Finding the biaxial strain in the (111) plane that gives MgZn3S4 (P-43m) the wanted mean nearest-neighbour distance

Using SIESTA 5.4.2 with PBE, we search for the biaxial strain in the (111) plane at which the mean nearest-neighbour distance of MgZn3S4 (P-43m) comes to 2.3751 Å within 0.0009 Å. Runs can be carried out at -1.5, -1, -0.5 and 0 % but not in between or beyond these settings.

Our first run is at -1.5 % and gives 2.3567 Å. It is well established that stretching a crystal usually moves its atoms apart. With the current value too low, the sensible next choice is -0.5 %, and it yields 2.3694 Å. From a linear estimate based on the last two runs, the target lies at about -0.05 %. Running at 0 %, the nearest available setting, yields 2.3755 Å. That is within the tolerance, so the search stops here.